This search looked for a crystal among 17 crystals that contain gallium whose band gap was 6.25 eV to within 0.10 eV. Each candidate was calculated separately with r2SCAN in VASP. The following values of mean nearest-neighbour distance, one per candidate, came from earlier calculations.

```
candidate	structure	mean nearest-neighbour distance (Å)
Ga2InSb2As	Imm2	2.5588
TiGaO3	R3c	1.9463
GaH3NF3	Aem2	1.4599
YGaP2	P-4m2	2.4918
AlGa5N6	R3	1.9227
Ga3AsN2	Cmc2_1	2.0537
Ga4AsP3	P-4m2	2.3754
Y2AlGaN4	Cm	1.9906
Ga5SbAs2P2	Imm2	2.4400
AlGa2In2As3P2	Cm	2.4418
GaCuSeS	P3m1	2.2983
YGa5Co	P4/mmm	2.5934
NaGa4	I4/mmm	2.6707
Al5GaAs2P4	Cm	2.3820
Ca2GaCuTe4	I-42m	2.7546
Ga2In3Sb2As3	R3m	2.6057
Al2GaBSb4	Cm	2.4849
```

The choice was guided by earlier results for crystals that contain gallium: in most of them, a larger mean nearest-neighbour distance came with a smaller band gap. The first candidate was AlGa5N6, with a band gap of 2.71 eV. The result was below the target, so the next candidate had a smaller mean nearest-neighbour distance. This was GaH3NF3 (1.4599 Å), which gave 6.27 eV. Its result lay close enough to the target of 6.25 eV, so this was the crystal that was looked for.